## Finding the biaxial strain in the (010) plane that gives V2Zn2O7 (C2/m) the density I want

The question is at which biaxial strain in the (010) plane the density of V2Zn2O7 (C2/m) reaches 4.01 g/cm³, within 0.01 g/cm³, and SevenNet-l3i5 calculations in SevenNet are used to find it. The calculations can only be done at 0, +1, +2 and +3 %, not at values in between.

At 0 %, the first result is 4.10 g/cm³. The value so far is too high, and since stretching a crystal usually lowers its density, the next setting to try is +1 %, which gives 4.08 g/cm³. The last step went the right way but not far enough, so the next run is further on at +2 %, giving 4.05 g/cm³. A straight line through the last two runs reaches the target at about +3.3 %. The nearest available setting is +3 %, which gives 4.01 g/cm³. That is within the tolerance of the target, so the search stops here.